This search asks at which biaxial strain in the (001) plane the in-plane stress of Hf2Au (I4/mmm) reaches -1.4 GPa, within 0.1 GPa. PET-MAD-S 1.6 calculations in UPET 0.3.1 answer it. The data set contains runs at -1.5, -0.75, +0.75 and +1.5 % only.

The search begins at +0.75 %, which gives 0.4 GPa.

So far the result is too high. Because more stretching needs more tensile stress, the next run uses -1.5 % and obtains -1.4 GPa. The result is close enough to the target, and no further run is needed.